## Determination of the thickness of a film with (110) faces that sets the band gap of HgTe (zinc blende)

This search looks for the thickness of a film with (110) faces that gives HgTe (zinc blende) a band gap of 0.623 eV, allowing 0.020 eV. All runs are done in the unnamed code with PBEsol. For this search, runs are limited to 7, 9.3, 11.6 and 14 Å.

The search starts at 7 Å, which gives 0.748 eV. Because the starting setting lies at the edge of the range and its result is too high, the remaining settings all lie on one side. Of these, 9.3 Å is run next and yields 0.625 eV. The value is within the tolerance. The search ends.